I look among 11 crystals that contain tin for one with a band gap of 1.120 eV within 0.100 eV, calculating each candidate in turn with LDA in VASP 6.6.1. I used structures that had been relaxed beforehand with PBE. The table gives the known mean atomic mass of each candidate.

| candidate | structure | mean atomic mass (u) |
|---|---|---|
| K2SnPbCl6 | P4/mmm | 62 |
| Fe7Sn4 | P-6m2 | 79 |
| Si2Sn | C2/m | 58 |
| Sr2TiSnO6 | P4/mbm | 44 |
| SnS | Pnma | 75 |
| In3AuSn4 | C2/m | 127 |
| Ba2TiSnO6 | Fm-3m | 54 |
| SiGeSnN4 | Cm | 39 |
| Cs2SnI3Br3 | Fmm2 | 112 |
| SiGeSnO6 | P2 | 35 |
| Mn3SnAs | R-3m | 72 |

Among crystals that contain tin, those with a higher mean atomic mass have mostly shown a smaller band gap in earlier results. I relied on this when selecting candidates.

1. Starting with SnS, I obtain a band gap of 0.850 eV.
2. The last result falls short, so I turn to Mn3SnAs, whose mean atomic mass of 72 u is lower. This gives 0.000 eV.
3. The result for Mn3SnAs moved away from the target, against the rule of thumb, so the mean atomic mass is not all that counts. I continue the search. To bring the value up, I pick Sr2TiSnO6, with a lower mean atomic mass (44 u), and get 1.879 eV.
4. A linear estimate from the last two results points to a mean atomic mass near 55 u. The closest remaining candidate is Ba2TiSnO6, at 54 u, which gives 2.605 eV.
5. Contrary to the rule of thumb, Ba2TiSnO6 took the value further from the target. The mean atomic mass clearly does not decide everything, and I go on. Since the value is above the target, I choose K2SnPbCl6, whose mean atomic mass is higher at 62 u. Its result is 1.196 eV.

So this crystal is the one I was looking for, found after five runs.